Pressure and the volume per atom of CdCoB2 (Amm2)

The question here is at which pressure the volume per atom of CdCoB2 (Amm2) comes within 0.03 Å³ of 10.14 Å³. I answered it with LDA calculations in CP2K. Only the settings 0, 2.5, 5 and 7.5 GPa are open to calculation here.

The first run, at 0 GPa, gives 10.55 Å³. So far the value is too high. Since pressure lowers the volume per atom, I moved to 2.5 GPa, which gives 10.36 Å³.

The linear estimate from the last two runs is about 5.4 GPa. I used 5 GPa, the nearest setting available, and it gives 10.20 Å³. That was the right direction, but not far enough. The next run, at 7.5 GPa, gives 10.05 Å³. The search ends here without a match. 5 GPa and 7.5 GPa are neighbours among the available settings, and 10.14 Å³ lies between their results. Neither result is within the tolerance. Of the two, 5 GPa comes closest with 10.20 Å³. A linear interpolation places the target at about 6.0 GPa.

The table below lists all runs described above, in the order in which I made them.

| pressure (GPa) | volume per atom (Å³) |
|---|---|
| 0 | 10.55 |
| 2.5 | 10.36 |
| 5 | 10.20 |
| 7.5 | 10.05 |